Selecting from crystals that contain zirconium by density of states near the Fermi level

In this example we search 12 crystals that contain zirconium for a density of states near the Fermi level of 0.53 states/eV per atom, allowing 0.02 states/eV per atom, and we calculate the density of states near the Fermi level of one candidate at a time with revTPSS in VASP. The following table summarises the volume per atom for all candidates, as obtained in earlier calculations.

| candidate | volume per atom (Å³) |
|---|---|
| Zr2Rh (I4/mcm) | 19.4 |
| Zr2Cu (I4/mmm) | 18.9 |
| Zr2NbCN2 (P-3m1) | 11.8 |
| ZrAl3 (Cu3Au type) | 16.9 |
| ZrTiN2 (P4/mmm) | 10.9 |
| Zr3AlN (Cmcm) | 17.3 |
| ZrGeN2 (P4/mmm) | 12.0 |
| ZrOs (CsCl type) | 17.2 |
| ZrWN2 (P-6m2) | 10.9 |
| Zr2Au (I4/mmm) | 20.7 |
| ZrC (P6_3/mmc) | 15.3 |
| ZrHfN2 (P4/mmm) | 11.8 |

Among crystals that contain zirconium, a larger volume per atom has mostly gone together with a higher density of states near the Fermi level in earlier results. We use this trend to decide which candidate to try next.

1. Our first choice is ZrGeN2, for which we obtain 0.39 states/eV per atom.
2. To raise the result, a candidate with a larger volume per atom is selected: ZrAl3 (16.9 Å³), giving 0.44 states/eV per atom.
3. As the last result is too low, we pick ZrOs, whose volume per atom of 17.2 Å³ is larger, and find 0.20 states/eV per atom.
4. The rule of thumb fails for ZrOs, whose result lies further from the target, and this reminds us that the volume per atom is not the only influence. We carry on with the search. Since the value is too low, the search turns to a larger volume per atom, choosing Zr2Au (20.7 Å³). It gives 0.52 states/eV per atom.

The result lies close enough to the target of 0.53 states/eV per atom, and this crystal is therefore the one sought.